We want the strain along [001] under uniaxial stress that brings the density of La2NiO4 (I4/mmm) to 7.02 g/cm³, with a tolerance of 0.01 g/cm³. To find it, we run calculations with r2SCAN in VASP at several settings. Keep in mind that results can be obtained for 0, +1.5, +3 and +4.5 % only, so those are the settings we can check.

At 0 %, the first calculation gives 7.06 g/cm³. So far the result is too high. Here it helps that stretching a crystal usually lowers its density. Following that, we move to +1.5 %, which gives 7.02 g/cm³. We are within the tolerance now, and the search stops.